## Which of the crystals of space group Cmcm has the wanted band gap

The task is to find, among 13 crystals of space group Cmcm, one with a band gap of 3.92 eV, to within 0.20 eV. Each candidate is calculated separately with WC in GPAW 26.7.0. The crystal structures were relaxed beforehand with PBEsol, a different method from the one used for the values here. Each candidate's mean atomic mass is known from the start and appears in the following table.

```
candidate  mean atomic mass (u)
Li4ZrO4                   20.33
SrZrO3                    45.37
AlSb                      74.37
TaB                       95.88
NaTaO3                    50.39
Li4TiO4                   15.51
SrBi                     148.30
NaNiF3                    27.74
BaPb                     172.26
BaSn                     128.02
SrHfO3                    62.82
NaFeF3                    27.17
NaSbO3                    38.55
```

Earlier data on crystals of space group Cmcm show a tendency that helps here. Those with a higher mean atomic mass mostly have a smaller band gap, and the next candidate is chosen accordingly.

For BaPb, the first candidate, the calculated band gap is 0.00 eV. Because this is too low, we try SrHfO3, which has a lower mean atomic mass (62.82 u), and obtain 3.97 eV. With this result the search is complete, and this is the crystal that was looked for.